The aim is to find the strain along [001] under uniaxial stress that gives Al6Cu3Pt (Pm) a uniaxial stress of 1.6 GPa, to within 0.3 GPa. We run calculations with PBEsol in VASP to find it. Only the following settings are possible for the runs: -2, -1, +1 and +2 %.

We start at -1 %. The result is -1.6 GPa. It is known that more stretching needs more tensile stress. The current value is too low, so the next setting was +2 %. This run gave 2.7 GPa. We draw a straight line through the last two results. It meets the target at about +1.2 %. So we run at +1 %, the closest available setting, and get 1.4 GPa. This is within the tolerance of the target, so the search ends.